**Finding the biaxial strain in the (110) plane that gives Ba3Si4 (P4_2/mnm) the wanted mean nearest-neighbour distance**

Problem: at which biaxial strain in the (110) plane does the mean nearest-neighbour distance of Ba3Si4 (P4_2/mnm) reach 2.812 Å, to within 0.001 Å? We answer this with PBEsol calculations in Quantum ESPRESSO. Keep in mind that calculations are available only at -0.75, 0, +0.75 and +1.5 %, so the answer has to be one of these settings.

Starting at −0.75 %, we find 2.805 Å. So far the result is too low. Recall that stretching a crystal usually moves its atoms apart. Following that, we try +0.75 % next and obtain 2.817 Å.

Fitting a straight line to the last two results suggests +0.12 %. Rounding to the nearest available setting, we run 0 % and get 2.812 Å. This is within the tolerance, so the search stops here.

Below, the runs described above are listed in the order in which they were carried out.

| strain (%) | mean nearest-neighbour distance (Å) |
|---|---|
| −0.75 | 2.805 |
| 0.75 | 2.817 |
| 0 | 2.812 |